Using PBE in the unnamed plane-wave code, we calculate the density of 15 crystals of space group Immm one by one until a value of 6.38 g/cm³, within 0.30 g/cm³, turns up.

Here are the candidates with their known mean atomic masses:

```
candidate  mean atomic mass (u)
Zr2NbO6                   41.26
Ti2GeSnO8                 34.59
Na2PtO2                   54.61
Pb3Se2S                  135.27
W2MoN3                    84.28
HfTa2C3                   96.07
PtRu2                    132.41
Hf3SnO8                   65.18
NiIr2Si6                  67.96
Co2RuSi6                  43.05
HfSn3O8                   55.22
Sn3Se2S                   91.02
Ni5Pd2                    72.33
Ge3Se2S                   67.98
InSb                     118.29
```

Among crystals of space group Immm, a higher mean atomic mass has mostly gone with a higher density in earlier results, and this guides which candidate we try.

Candidate one: PtRu2. Result: 15.28 g/cm³.

The value is above the target. A lower mean atomic mass is therefore sought, and Co2RuSi6 (43.05 u) is calculated next, giving 5.26 g/cm³.

Following a straight line through the last two points, we look for a mean atomic mass near 53.04 u. That leads to Na2PtO2 (54.61 u), with a result of 6.43 g/cm³.

The value is within the tolerance, so the search ends with this crystal after three runs.